The question is at which strain along [001] under uniaxial stress the band gap of ZrHf2TiO8 (Cm) reaches 2.805 eV, within 0.010 eV. Calculations with PBEsol in VASP 6.6.1 answer it. Runs are possible only at the following settings: -1.5, 0, +1.5 and +3 %.

At 0 %, the first run gives 2.921 eV. This value is too high. One run does not show which way to go. A second run is therefore made at +3 %. It gives 2.765 eV. The target is enclosed by the runs at 0 % and +3 %. The next run is placed at +1.5 %. The result is 2.834 eV. The search ends without a match. The target, 2.805 eV, falls between the results for +1.5 % and +3 %. These two settings are adjacent. Neither lies within the tolerance. The best result is 2.834 eV, obtained with +1.5 %. Interpolating linearly gives about +2.1 %.

The table below lists all runs described above, in the order in which they were made.

| strain (%) | band gap (eV) |
|---|---|
| 0 | 2.921 |
| 3 | 2.765 |
| 1.5 | 2.834 |